How to set the pressure so that CoSi (P2_13) reaches a chosen lattice parameter a

The question is at which pressure the lattice parameter a of CoSi (P2_13) reaches 4.3616 Å, within 0.0020 Å. I answered it with r2SCAN calculations in VASP. The settings available are 0, 2, 4, 6 and 8 GPa. No other values can be run.

Starting at 8 GPa, the run gives 4.3393 Å. At this point the result is too low. The physics helps here: pressure usually shortens the lattice parameters. So 4 GPa is the sensible next step, and it returns 4.3604 Å. The result is within the tolerance around the target, which ends the search after two runs.